Goal: pick, from 9 crystals that contain scandium, a crystal with an elastic constant C33 of 181.6 GPa within 7.0 GPa. The elastic constant C33 comes from PET-MAD-S 1.6 runs in UPET 0.3.1, one candidate at a time. We already know the formation energy of each candidate from earlier calculations, listed here.

```
candidate     structure  formation energy (eV/atom)
ScInN2              R3m                     -0.9864
ScAl2GaN4          P4mm                     -1.2835
Sc3In2N5         I4/mmm                     -1.2861
Sc2VN3            P-3m1                     -1.8798
YSc2InN4         I4/mmm                     -1.5413
Sc4AlN5            I4/m                     -2.0110
Sc2GaN3          I4/mmm                     -1.5064
Sc2AgGeN4         P-6m2                     -0.6900
ScAlIn4As2N4       P3m1                     -0.3418
```

Within crystals that contain scandium, a higher formation energy mostly means a lower elastic constant C33, as earlier results show. This trend steers the selection.

Starting with YSc2InN4, we obtain 337.3 GPa.

That is too high, so the next candidate has a higher formation energy: Sc2AgGeN4, at -0.6900 eV/atom. It gives 292.2 GPa.

Too high. The next choice is ScAlIn4As2N4, with a higher formation energy of -0.3418 eV/atom, and it returns 179.7 GPa.

That value meets the target, which identifies this crystal and ends the search.